This section determines the biaxial strain in the (100) plane at which SiO2 (rutile) has a density of 4.21 g/cm³, to within 0.01 g/cm³, using PBEsol calculations in VASP. Only a fixed set of settings could be run, namely -1, -0.5, 0, +0.5 and +1 %.

A first run at 0 % resulted in 4.23 g/cm³. The last result was too high, and because stretching a crystal usually lowers its density, the following run used +1 %. It returned 4.18 g/cm³.

According to a linear estimate, the target lies at about +0.40 %. The run at +0.5 %, as close to this as the settings allow, gave 4.21 g/cm³. With this value inside the tolerance, I ended the search, having made three runs.